Data for crystals of space group P-6m2: locating a given volume per atom

Among 13 crystals of space group P-6m2, one with a volume per atom of 13.16 Å³ is wanted, to within 0.30 Å³. The volume per atom is obtained for each candidate in turn with EAM, using LAMMPS 22 Jul 2025.

Each candidate is listed below together with its mean atomic mass, which is already known.

```
candidate  mean atomic mass (u)
TiTaAg2                  111.14
ZrTi                      69.55
Cu3Pt                     96.43
Pd3Pt                    128.59
CoNiPd                    74.68
FeCo2Pd                   70.03
Co2NiCu                   60.03
CoNi2Pd                   70.68
TaCu6W                    93.26
NiAg9                    102.95
Co3Cu                     60.09
Co3Ni                     58.87
TiCo2Ag                   68.40
```

In earlier results for crystals of space group P-6m2, a larger volume per atom was mostly found where the mean atomic mass was higher. This relation, limited to crystals of space group P-6m2, is used to select candidates.

The first candidate is ZrTi, with a volume per atom of 20.63 Å³. The value is too high. A crystal with a lower mean atomic mass is taken next, Co3Ni (58.87 u), and gives 10.98 Å³. The last two results, taken on a straight line, point to a mean atomic mass of about 61.28 u. Of those still untried, Co3Cu (60.09 u) lies closest, and it gives 11.29 Å³. Too low, so the search moves to a higher mean atomic mass. TiCo2Ag, at 68.40 u, yields 14.38 Å³. The search was closed after four runs without a match. On the results so far and the rule guiding the search, the crystal sought should have a mean atomic mass between 60.09 u and 68.40 u, yet none of the untried candidates falls within that interval. The closest value found was that of TiCo2Ag, at 14.38 Å³.